This section describes how I searched 10 crystals that contain aluminium for a formation energy of −0.6383 eV/atom (within 0.0400 eV/atom), computing the formation energy for each candidate in turn with PBE in Quantum ESPRESSO 7.5.

The volume per atom of each candidate is known from earlier calculations and is listed below.

| candidate | structure | volume per atom (Å³) |
|---|---|---|
| AlGaIn2Sb4 | Pmm2 | 33.208 |
| LaAlGaAu3 | P2/m | 20.368 |
| AlBiO3 | R3m | 11.586 |
| Al8Ag2PtRu | C2 | 16.768 |
| Sr3AlN3 | P6_3/m | 19.497 |
| AlIn5Sb6 | Immm | 27.573 |
| AlGa4P4N | Cm | 18.760 |
| Sc2Al3InN6 | Cm | 10.396 |
| Zr4AlGeC2 | P-6m2 | 17.016 |
| Al3InAs4 | P-43m | 24.894 |

Among crystals that contain aluminium, a larger volume per atom has mostly gone with a higher formation energy in earlier results, and I chose candidates accordingly.

For the first candidate, Sr3AlN3, the calculation gives −0.8043 eV/atom. To raise the result, I turned to LaAlGaAu3, which has a larger volume per atom of 20.368 Å³. Its result is −0.6220 eV/atom. The search therefore ends here, with this crystal as the one sought.